## Choosing the strain along [010] under uniaxial stress for a set volume per atom in Na4PtRuSb4 (C2/m)

At which strain along [010] under uniaxial stress does the volume per atom of Na4PtRuSb4 (C2/m) reach 25.33 Å³, within 0.01 Å³? Calculations with r2SCAN in VASP 6.6.1 answer this. Results can be obtained at 0, +0.75, +1.5 and +2.25 % only.

The search starts at 0 %. The result is 25.29 Å³. So far the value is too low. It is known that stretching a crystal usually gives it more volume. This points to +1.5 % as the next setting. The result is 25.47 Å³. The target lies somewhere between the runs at 0 % and +1.5 %. Next comes a run at +0.75 %, which gives 25.33 Å³. This meets the target of 25.33 Å³. The search took three runs.